The question is which of 12 sheets that contain boron has a band gap of 4.66 eV, within 0.20 eV. We calculate the band gap one candidate at a time with rev-vdW-DF2 in VASP 6.6.1.

The mean nearest-neighbour distance for each candidate is already known from earlier calculations:

```json
[
  {"candidate": "BN", "form": "turned 180°, N over B", "mean nearest-neighbour distance (Å)": 1.449},
  {"candidate": "BSb", "form": "single layer", "mean nearest-neighbour distance (Å)": 2.156},
  {"candidate": "B2O3", "form": "3 layers", "mean nearest-neighbour distance (Å)": 1.374},
  {"candidate": "B3P2N", "form": "single layer", "mean nearest-neighbour distance (Å)": 1.596},
  {"candidate": "B2TeC", "form": "2 layers", "mean nearest-neighbour distance (Å)": 1.801},
  {"candidate": "AlB5N6", "form": "single layer", "mean nearest-neighbour distance (Å)": 1.488},
  {"candidate": "BP", "form": "turned 180°, B over a hollow", "mean nearest-neighbour distance (Å)": 1.852},
  {"candidate": "B2SeC", "form": "single layer", "mean nearest-neighbour distance (Å)": 1.745},
  {"candidate": "BAs", "form": "single layer", "mean nearest-neighbour distance (Å)": 1.956},
  {"candidate": "B2AsN", "form": "single layer", "mean nearest-neighbour distance (Å)": 1.600},
  {"candidate": "InB2N3", "form": "single layer", "mean nearest-neighbour distance (Å)": 1.567},
  {"candidate": "AlBCO", "form": "5 layers", "mean nearest-neighbour distance (Å)": 1.712}
]
```

Earlier results for sheets that contain boron show that a larger mean nearest-neighbour distance mostly goes with a smaller band gap. We use that to guide the choice.

For the first candidate, B2AsN, the band gap is 1.16 eV.

The result is below target, so a smaller mean nearest-neighbour distance is called for. B2O3 has 1.374 Å and comes out at 4.77 eV.

The search is done, since this crystal is the match. Total: two runs.